At which biaxial strain in the (0001) plane does the volume per atom of Y2AlIn2N5 (R-3m) reach 12.689 Å³, within 0.040 Å³? This question is answered by calculations with PBEsol in VASP 6.6.1. Calculations can be carried out only at the following settings: 0, +1, +2 and +3 %.

At 0 %, the calculation yields 12.400 Å³. Because the current value is too low and stretching a crystal usually gives it more volume, the setting is moved accordingly. The run at +1 % gives 12.579 Å³. From the last two runs, a linear estimate gives about +1.6 %. The next run is made at +2 %, the setting closest to it, with the result 12.756 Å³. The search ends without a setting that meets the tolerance. Between the neighbouring settings +1 % and +2 % the result passes the target of 12.689 Å³, yet both results lie outside the tolerance. The best available is +2 %, which gives 12.756 Å³, and a straight-line estimate puts the target at about +1.6 %.